**Using the biaxial strain in the (111) plane to reach a given Debye temperature for BN (zinc blende)**

Using Quantum ESPRESSO with PBEsol, we search for the biaxial strain in the (111) plane at which the Debye temperature of BN (zinc blende) equals 1843.3 K within 5.0 K. The runs are restricted to -2, -1, 0, +1 and +2 %, and no other settings can be used.

The first calculation is made at 0 % and gives 1901.3 K. This is too high. With only one run it is not clear which way to go, so a second run is made at +1 %. It gives 1873.8 K. A straight line through the last two runs reaches the target at about +2.1 %. The nearest available setting is +2 %, which gives 1844.4 K. This is within the tolerance, so the search stops here.